The question addressed here is what biaxial strain in the (100) plane gives Cu5AgSn2 (Pm) a density of 9.17 g/cm³, allowing a deviation of 0.01 g/cm³. It is answered by calculations with PBEsol in VASP. Only the following settings can be computed: 0, +1, +2 and +3 %.

The search begins at 0 %, where the result is 9.40 g/cm³. The result up to this point is too high. Given that stretching a crystal usually lowers its density, the setting +2 % is taken next, and it gives 9.26 g/cm³. Fitting a straight line to the two most recent points suggests about +3.3 %. The closest setting that can be used is +3 %, where the result is 9.17 g/cm³. This result is close enough to the target, within the stated tolerance, and the search ends at this point.